Selecting among films that contain sodium by minimum direct gap

Which of 10 films that contain sodium has a minimum direct gap of 1.403 eV, within 0.200 eV? To answer this, the candidates are calculated one at a time with LDA in SIESTA 5.4.2.

Earlier calculations give the mean nearest-neighbour distance for every candidate. They are listed below.

| candidate | crystal structure | film | mean nearest-neighbour distance (Å) |
|---|---|---|---|
| Na3Ag2Cl5(001) | – | 14 Å, Ag at the surface | 2.665 |
| Na3Li2Cl5(001) | – | 14 Å, Li at the surface | 2.567 |
| NaTlF2(11-20) | R-3m | 3.5 Å | 2.210 |
| Na3P(0001) | P6_3/mmc | 4.4 Å | 2.815 |
| Na2AgCl3(001) | – | 8 Å, Na at the surface | 2.678 |
| NaBiF4(11-20) | R-3m | 4.0 Å | 2.208 |
| Na2Te(311) | antifluorite | 8.7 Å | 2.893 |
| Na3Bi(0001) | P6_3/mmc | 9.6 Å | 3.079 |
| NaCl(001) | – | 14 Å, Na at the surface | 2.712 |
| NaSnP(11-20) | P6_3mc | 5.8 Å | 2.613 |

Among films that contain sodium, the mean nearest-neighbour distance and the minimum direct gap mostly move in opposite directions. So a larger mean nearest-neighbour distance points to a smaller minimum direct gap. This guides the next choice.

The first calculation is for NaCl(001). Its minimum direct gap is 5.065 eV. The result is too high. The next candidate is Na3Bi(0001), with a larger mean nearest-neighbour distance of 3.079 Å. It gives 0.229 eV. By a linear estimate, the target needs a mean nearest-neighbour distance of about 2.990 Å. Among the remaining crystals, Na2Te(311) is closest (2.893 Å). It gives 1.456 eV. This crystal is the one sought. The search took three runs.